Finding a crystal with a given Young's modulus among crystals of four elements

Target: a Young's modulus of 310 GPa, within 10 GPa, from a pool of 11 crystals of four elements. Each run covers one candidate, using MACE-MPA-0 in MACE 0.3.16.

Earlier calculations give the volume per atom of each candidate, listed below.

<table>
<tr><th>candidate</th><th>volume per atom (Å³)</th></tr>
<tr><td>CsRbICl (P4mm)</td><td>49.5</td></tr>
<tr><td>Mg6ZnGeSe8 (C2/m)</td><td>21.0</td></tr>
<tr><td>MgZn2CdSe4 (P3m1)</td><td>26.2</td></tr>
<tr><td>TaNbAg2O6 (R-3)</td><td>12.6</td></tr>
<tr><td>Sr2ZrHfO6 (P2_1/c)</td><td>14.1</td></tr>
<tr><td>ZrHf2Ti3N6 (Cm)</td><td>10.9</td></tr>
<tr><td>NdMn6Si3Ge3 (P3m1)</td><td>14.3</td></tr>
<tr><td>Al2In2Sb3N (Cmm2)</td><td>26.4</td></tr>
<tr><td>Mg2HfTiO6 (R3)</td><td>11.2</td></tr>
<tr><td>ZrHfSiN4 (I2_12_12_1)</td><td>12.6</td></tr>
<tr><td>ZrHf3Nb2N6 (P-3m1)</td><td>11.6</td></tr>
</table>

For crystals of four elements, earlier results mostly pair a larger volume per atom with a lower Young's modulus. Candidates are picked with this in mind. The first candidate is Sr2ZrHfO6, with a Young's modulus of 217 GPa. Below target, so we choose a smaller volume per atom. ZrHf2Ti3N6 (10.9 Å³) gives 336 GPa. A linear estimate based on the last two results gives a volume per atom of about 11.6 Å³. Of the remaining crystals, ZrHf3Nb2N6 is closest at 11.6 Å³, and its result is 307 GPa. That matches the target of 310 GPa, and the search among crystals stops here.